**On the biaxial strain in the (110) plane required for a prescribed density of HgTe (zinc blende)**

Using LAMMPS at the Stillinger-Weber level, we search for the biaxial strain in the (110) plane at which the density of HgTe (zinc blende) equals 8.046 g/cm³ within 0.006 g/cm³. The set of settings at which runs were possible comprises 0, +0.5, +1 and +1.5 % and no others.

The search starts at 0 % and returns 8.086 g/cm³. The value obtained so far is too high. Since stretching a crystal usually lowers its density, the next run used +1 %, which gave 8.006 g/cm³. A straight line through the last two runs reaches the target at approximately +0.50 %. The nearest available setting, +0.5 %, gives 8.046 g/cm³. With 8.046 g/cm³ at +0.5 %, the target of 8.046 g/cm³ is reached after three runs.